This section determines the thickness of a film with (010) faces that brings the ionisation energy of AlGaIn2P4 (Cm) to 6.183 eV, to within 0.020 eV, using HSE06@PBE as implemented in GPAW. The atomic positions and cell shapes were optimized in advance with another method, PBEsol. Calculations are available only at the settings 4, 6, 8 and 10 Å.

The first run, at 8 Å, gives 5.920 eV.

This is too low. A single run does not show which way the setting should move, so a second run is made at 4 Å. It gives 6.186 eV. The result falls within the tolerance, which ends the search after two runs.